Which thickness of a film with (111) faces gives Rb2WCl6 (Fm-3m) the wanted density of states near the Fermi level

To find the thickness of a film with (111) faces at which the density of states near the Fermi level of Rb2WCl6 (Fm-3m) is 1.309 states/eV per atom, within 0.005 states/eV per atom, I ran a series of calculations with PBE in SIESTA. The geometries come from an earlier relaxation with PBEsol, not from these calculations. Bear in mind that the calculations can be set up at 5.7, 11.4, 17 and 22.7 Å and at no other settings.

To begin with I tried 17 Å, which gave 1.223 states/eV per atom. It was too low, and without a second point I had no idea which way to go, so I ran 22.7 Å as well, giving 1.210 states/eV per atom. That step went the wrong way, so I tried 11.4 Å, on the other side, which gave 1.251 states/eV per atom. Since the last step helped but did not go far enough, I pushed on to 5.7 Å, where the result was 1.312 states/eV per atom. Since this lies within the tolerance, the search was complete after four runs.